Among 12 crystals that contain indium, one with a transverse speed of sound of 2.8 km/s, within 0.1 km/s, was to be found. Candidates were calculated one at a time with PBE in CP2K.

The following table lists the mean atomic mass of each candidate, as already known:

```
candidate,mean atomic mass (u)
Sc3InN (Pm-3m),52.74
Al2InP3 (P3m1),43.62
GaIn2Sb2P (P3m1),95.64
ScInCu2O4 (P-3m1),43.86
InP (wurtzite),72.90
ScAlInN3 (P3m1),38.13
In4SbAs2P (I-42m),95.23
In2PN (P3m1),68.66
AlGaInP3 (Imm2),50.74
ScInO3 (R3c),41.55
ZrZn2In (P4/mmm),84.20
InP (zinc blende),72.90
```

Earlier results for crystals that contain indium show that those with a higher mean atomic mass mostly have a lower transverse speed of sound, and this was used to guide the choice of candidates.

The first calculation was done for Sc3InN and gave a transverse speed of sound of 4.0 km/s.

Too high a result was obtained, and the next candidate, ZrZn2In, was picked for its higher mean atomic mass of 84.20 u. Its result is 2.7 km/s.

The target of 2.8 km/s is met within the tolerance, so this crystal is the one that was sought.